# A target effective electron mass among crystals that contain zinc

Which crystal, of 9 crystals that contain zinc, reaches an effective electron mass of 0.06 mₑ, within 0.01 mₑ? Candidates are calculated singly with r2SCAN in the unnamed plane-wave code.

The table lists the band gap of each candidate, taken from earlier calculations.

<table>
<tr><th>candidate</th><th>structure</th><th>band gap (eV)</th></tr>
<tr><td>ZnCu2GeSe4</td><td>I-4</td><td>0.311</td></tr>
<tr><td>MgZnCd2S4</td><td>Pmmm</td><td>0.749</td></tr>
<tr><td>Zn5Te2Se3</td><td>R3m</td><td>1.038</td></tr>
<tr><td>Zn4TeSe2S</td><td>I-42m</td><td>1.884</td></tr>
<tr><td>MgZn4S5</td><td>Imm2</td><td>2.900</td></tr>
<tr><td>ZnHgSe2</td><td>Pmn2_1</td><td>0.339</td></tr>
<tr><td>Mg2ZnCd2Te5</td><td>R3m</td><td>1.566</td></tr>
<tr><td>MgZn2C3N6</td><td>C2/m</td><td>2.894</td></tr>
<tr><td>Mg2ZnHgS4</td><td>I-42m</td><td>2.186</td></tr>
</table>

For crystals that contain zinc, earlier results link a larger band gap to a larger effective electron mass in most cases, which helps pick the next candidate. The first candidate is Zn5Te2Se3, with an effective electron mass of 0.12 mₑ. The result exceeds the target, so a crystal with a smaller band gap follows. MgZnCd2S4, with 0.749 eV, gives 0.23 mₑ. Contrary to the guide, MgZnCd2S4 moves the result away from the target. Other factors besides the band gap matter here. The search continues. Since the value is too high, ZnCu2GeSe4 is tried next for its smaller band gap of 0.311 eV. It gives 0.06 mₑ. This crystal meets the target of 0.06 mₑ, and the search ends after three runs.